We used GPAW 26.7.0 with PBEsol to work out which pressure gave LiScS2 (R-3m) a density of 3.09 g/cm³, allowing 0.02 g/cm³ either way. Only the settings 0, 2, 4 and 8 GPa are admissible for the calculations.

We opened with a run at 0 GPa. It returned 2.78 g/cm³. At this point the value was too low. We knew that pressure raises the density, so we moved to 4 GPa, which gave 2.95 g/cm³.

From the last two runs, a linear estimate gave about 7.3 GPa. We could not run exactly there, so we took 8 GPa and got 3.09 g/cm³. This result was close enough to the target of 3.09 g/cm³, and the search ended after three runs.